## Finding a given maximum zone-centre phonon frequency without LO shift among crystals that contain niobium

We look for a maximum zone-centre phonon frequency without LO shift of 709.76 cm⁻¹, within 10.00 cm⁻¹, among 9 crystals that contain niobium. Each candidate gets its own PBE calculation in the unnamed plane-wave code.

The mean atomic mass is known for every candidate. It is given below:

| candidate | structure | mean atomic mass (u) |
|---|---|---|
| NbSi2 | Fddd | 50 |
| TaNb3AsP3 | Cm | 78 |
| TiNb3C2N2 | P-6m2 | 47 |
| Nb3GeO8 | P4/mmm | 40 |
| NbWMo2 | Cmm2 | 117 |
| Nb5C2N3 | R-3m | 53 |
| NbSn2O6 | P-3m1 | 47 |
| Ca4TaNbAl2O12 | I4/mmm | 34 |
| NbSn2BiO6 | P4/mmm | 64 |

Among crystals that contain niobium, those with a higher mean atomic mass mostly have a lower maximum zone-centre phonon frequency without LO shift. We use this trend to choose the next candidate.

The first candidate is Nb5C2N3. Its maximum zone-centre phonon frequency without LO shift comes out at 656.63 cm⁻¹.

This is too low. The next candidate should have a lower mean atomic mass. TiNb3C2N2, at 47 u, gives 712.22 cm⁻¹.

This crystal meets the target. No further candidates are needed.